Crystals of space group I4/mcm: looking for a suitable minimum optical phonon frequency

Among 8 crystals of space group I4/mcm, the aim was to find one whose minimum optical phonon frequency is 47.6 cm⁻¹, give or take 1.0 cm⁻¹. Each candidate was calculated in turn with r2SCAN, using the unnamed code.

The table below gives the volume per atom for each candidate, taken from earlier calculations.

```
candidate  volume per atom (Å³)
CsInS2                     30.7
Na2Zn                      26.1
Zr2Ni                      18.3
RbInS2                     27.7
Zr2Fe                      18.6
KInS2                      25.6
Th2Cu                      25.5
Th2Pd                      26.6
```

Earlier results for crystals of space group I4/mcm show that those with a larger volume per atom mostly have a lower minimum optical phonon frequency, and I used that to guide the choice.

1. Zr2Ni was calculated first and gave a minimum optical phonon frequency of 122.8 cm⁻¹.
2. Too high, so I moved to a crystal with a larger volume per atom, namely CsInS2 (30.7 Å³), which gave 44.4 cm⁻¹.
3. The value falls short, which calls for a smaller volume per atom. RbInS2, with 27.7 Å³, gave 62.3 cm⁻¹.

No luck, I'm sorry to say. The search is done, and whilst the results and the guiding rule suggest a volume per atom somewhere from 27.7 Å³ to 30.7 Å³, there isn't an untried candidate within those bounds. Of everything tested, CsInS2 came nearest, at 44.4 cm⁻¹.